Effect of share of Sb replaced by As on the lattice parameter b of AlIn3Sb4 (Pmm2), with a target value in view

At which share of Sb replaced by As does the lattice parameter b of AlIn3Sb4 (Pmm2) reach 8.9828 Å, within 0.0100 Å? I answer this with PBE calculations in VASP. I can run calculations only at the following settings: 0, 37.5, 50, 87.5 and 100 %.

Starting at 87.5 %, I get 8.6516 Å. This is too low. A single run does not tell me the direction, so I add a run at 50 % and get 8.9465 Å.

The last step went the right way but not far enough, so I go on to 0 %. It gives 9.2469 Å. The target lies between the results at 0 % and 50 %, so I run 37.5 %, between them. It gives 8.9828 Å. That is within the tolerance, so the search ends here.